## The bulk modulus of crystals that contain zirconium and a search for a chosen value

Among 9 crystals that contain zirconium, I searched for the one whose bulk modulus is 261.82 GPa, with a tolerance of 6.00 GPa. I calculated the bulk modulus for each candidate in turn using PET-OMat-S in UPET 0.3.1. The following table shows the mean nearest-neighbour distance of the candidates, as known from earlier calculations.

```
candidate,structure,mean nearest-neighbour distance (Å)
Zr2Hf2NbN5,I4/mmm,2.25
Zr4BS2N,P-3m1,2.43
ZrInFeCo,F-43m,2.71
ZrNb2,cubic Laves,2.95
ZrTi2N3,I4/mmm,2.11
ZrAg,P4/nmm,2.92
ZrV2MoSi4,Pmm2,2.56
LaZrHf2,Pmm2,3.15
Zr3W2Si3,P6_3/mcm,2.68
```

Since earlier results for crystals that contain zirconium show that a larger mean nearest-neighbour distance mostly means a lower bulk modulus, I used the mean nearest-neighbour distance to decide where to look next.

I began the search with Zr3W2Si3 and obtained 169.03 GPa.

To bring the result up, I went to Zr2Hf2NbN5, which has a smaller mean nearest-neighbour distance (2.25 Å). Its result was 258.34 GPa.

This crystal matches the target of 261.82 GPa within the tolerance, which ended my search.